**The strain along [001] under uniaxial stress at which Ge5C3 (P-43m) reaches a given mean nearest-neighbour distance**

The runs below search for the strain along [001] under uniaxial stress that gives Ge5C3 (P-43m) a mean nearest-neighbour distance of 2.1225 Å, allowing 0.0006 Å either way. They were done with GFN1-xTB in tblite. The settings covered by the runs are -2, -1, 0, +1 and +2 %. No other settings can be checked with this data.

The first setting tried is 0 %, and the result is 2.1268 Å. Because stretching a crystal usually moves its atoms apart, a value that is too high tells us which side to search next. The next setting is -2 %, with a result of 2.1189 Å. The last two runs define a straight line that meets the target at about -1.1 %. The nearest setting available is -1 %, where the calculation gives 2.1228 Å. That lies close enough to the target of 2.1225 Å, so no further runs are needed.